The question is which share of Mg replaced by Zn brings the Grüneisen parameter of MgO (rock salt) to 1.72 within 0.03. I calculate this with PBEsol in VASP 6.6.1. Only the settings 0, 25, 50, 75 and 100 % can be calculated here.

At 25 %, the first result is 1.67. The value is too low. With only one run the direction is unknown, so I try 50 % next, which gives 1.80. No setting meets the tolerance. The target of 1.72 lies between the results for 25 % and 50 %, which are neighbours, but neither is close enough. The closest is 25 % with 1.67, and a straight line between the two results reaches the target at about 35 %.